This section describes a search among 17 crystals that contain oxygen for an effective electron mass of 0.821 mₑ, within a tolerance of 0.030 mₑ. Each candidate was calculated in turn with r2SCAN as implemented in the unnamed code. The crystal structures used here had been relaxed beforehand with r2SCAN+rVV10.

For each candidate, the band gap is already known from earlier calculations, as listed below.

```
candidate   structure  band gap (eV)
MgGe5O6          Pmm2          0.837
MgZnSn2O4        P4mm          1.599
CaZnSn2O4        P4mm          1.689
ZnMoO4           C2/c          2.970
MgGe4SnO6        Pmm2          0.637
MoO3           P2_1/m          2.330
PbO            P6_3mc          1.885
CrH2O2         Cmc2_1          1.211
PtO2        CdI2 type          1.680
NiIClO8            R3          2.090
MgGeSn4O6        Pmm2          0.336
Ge3Sn5O8         Imm2          0.403
NiO2        CdI2 type          1.277
ZnCdSn2O4        P4mm          1.174
MgGe3Sn2O6       Pmm2          1.006
W3MoO8          P-6m2          0.408
MgSn3O4          P4mm          1.195
```

In earlier results for crystals that contain oxygen, the band gap and the effective electron mass mostly rise together, so that a larger band gap goes with a larger effective electron mass. We use this to pick candidates. We started with CaZnSn2O4, which gives 0.700 mₑ. Too low a value calls for a larger band gap. The next candidate is PbO, at 1.885 eV, and it gives 0.536 mₑ. The result for PbO moved away from the target, against the rule of thumb, so the band gap is not all that matters here. The search continues nonetheless. Since the result is too low, we moved to a larger band gap and calculated NiIClO8 (2.090 eV), obtaining 0.802 mₑ. With this result, the crystal is identified after three runs.